## Search over strain along [0001] under uniaxial stress for a wanted volume per atom of Si2Ge5Sn (P3m1)

The volume per atom of Si2Ge5Sn (P3m1) is to reach 23.23 Å³ within 0.01 Å³. The strain along [0001] under uniaxial stress needed is found by calculations with r2SCAN in VASP 6.6.1. Calculations can be run at -1.5, -1, -0.5 and 0 % and at no other settings.

Run 1 at −0.5 %: 23.39 Å³. It is known that stretching a crystal usually gives it more volume. With the value too high, this favours −1 %, which gives 23.31 Å³. A straight line through the last two runs reaches the target at about −1.50 %. The nearest available setting, −1.5 %, gives 23.23 Å³. That matches 23.23 Å³ within tolerance, and the search stops here, after three runs.